Which biaxial strain in the (110) plane gives Ag (fcc) a density of 10.58 g/cm³? We accept any result within 0.02 g/cm³. To find out, we run PBEsol calculations in VASP 6.6.1. Only the following settings can be chosen for a run: -1.5, -0.75, 0, +0.75 and +1.5 %.

The first run is at 0 %. It gives 10.77 g/cm³. The current value is too high. Here the physics helps, since stretching a crystal usually lowers its density. The next setting is therefore +0.75 %. It gives 10.68 g/cm³.

A linear estimate from the last two runs points to about +1.58 %. We cannot use that exact value. The closest setting is +1.5 %, and it gives 10.59 g/cm³. That is what we wanted. The target of 10.58 g/cm³ is reached within the tolerance, and the search ends after three runs.

Let us gather all the runs in one place. The table below shows them in the order they were made.

| strain (%) | density (g/cm³) |
|---|---|
| 0 | 10.77 |
| 0.75 | 10.68 |
| 1.5 | 10.59 |